A set longitudinal speed of sound sought among crystals of four elements

Of 10 crystals of four elements, one was sought with a longitudinal speed of sound of 4.476 km/s, within 0.200 km/s. The longitudinal speed of sound was calculated candidate by candidate, using PET-OMAD-S in UPET.

The table below records the volume per atom of the candidates, taken from earlier calculations.

| candidate | structure | volume per atom (Å³) |
|---|---|---|
| GaInAsP | R3m | 24.08 |
| AlGa2SbP2 | I-4m2 | 22.75 |
| GaInBSb3 | P3m1 | 26.52 |
| Al3InAs2N2 | P-4m2 | 16.49 |
| ZnCdTeSe | Pmm2 | 27.99 |
| Hf2TaC2N | P-3m1 | 11.49 |
| Mg4NiAg3Sb4 | P-43m | 21.39 |
| YSc3InN5 | R3m | 12.03 |
| MgSc2AlAg4 | P4/nmm | 17.80 |
| Zn4Si3GeN8 | P-4 | 10.50 |

Guide for the choice: in earlier results for crystals of four elements, those with a larger volume per atom mostly had a lower longitudinal speed of sound.

1. The first crystal calculated was Hf2TaC2N, with a result of 5.956 km/s.
2. Since the value was too high, the next candidate needed a larger volume per atom. MgSc2AlAg4, at 17.80 Å³, was run and gave 4.340 km/s.

Its result lay within the tolerance, so this was the crystal looked for. The search ended after two runs.